Using PET-OMat-S in UPET 0.3.1, we search for the biaxial strain in the (0001) plane that gives Li16Nb2N8O (R-3) a mean nearest-neighbour distance of 2.019 Å, within 0.001 Å. Calculations were possible only at -1.6, -0.8, 0, +0.8 and +1.6 %.

Our first run is at −1.6 %, and it comes out at 2.002 Å. The value so far is too low. Since stretching a crystal usually moves its atoms apart, the next setting should lie on the side that corrects this, so we try −0.8 %, which gives 2.007 Å. Drawing a straight line through the last two results, we expect the target at about +1.12 %. The nearest setting we can use is +0.8 %. It gives 2.019 Å. That is close enough to the target of 2.019 Å, and the search stops after three runs.